One at a time, 13 crystals that contain iron are examined with PBEsol in Quantum ESPRESSO to find a crystal whose net spin moment per atom comes to 1.855 μB, within 0.060 μB.

Earlier calculations provide the density of states near the Fermi level of each candidate, as listed below.

| candidate | DOS within 0.2 eV of the Fermi level (states/eV per atom) |
|---|---|
| AlFe3C (Pm-3m) | 0.976 |
| Fe2NiPd (P3m1) | 0.963 |
| MnFe2Co (Cmmm) | 1.255 |
| FePt (WC type) | 0.761 |
| MnFeMo4B4 (P4/m) | 0.478 |
| Ca2FeNiO6 (P4/mmm) | 0.466 |
| FePdB2 (I-4m2) | 0.625 |
| Fe2PdPt (P4/mmm) | 0.618 |
| FeCuBC (Amm2) | 0.558 |
| Fe2CoRh (Cmmm) | 0.887 |
| Fe2Co3Pd3 (P4mm) | 0.764 |
| Fe2Co5 (C2/m) | 0.949 |
| MnAlFeAs (P2_1) | 0.602 |

Earlier results for crystals that contain iron show that those with a higher density of states near the Fermi level mostly also have a larger net spin moment per atom, and this guides the choice among the candidates.

Beginning with FeCuBC, the net spin moment per atom is found to be 0.270 μB. The result falls short of the target, and the search turns to a higher density of states near the Fermi level. The choice is AlFe3C, at 0.976 states/eV per atom, which yields 0.591 μB. The last result lies below the target, which points to a crystal with a higher density of states near the Fermi level. MnFe2Co, at 1.255 states/eV per atom, produces 1.825 μB. With this value close to 1.855 μB, the search has found its crystal after three runs.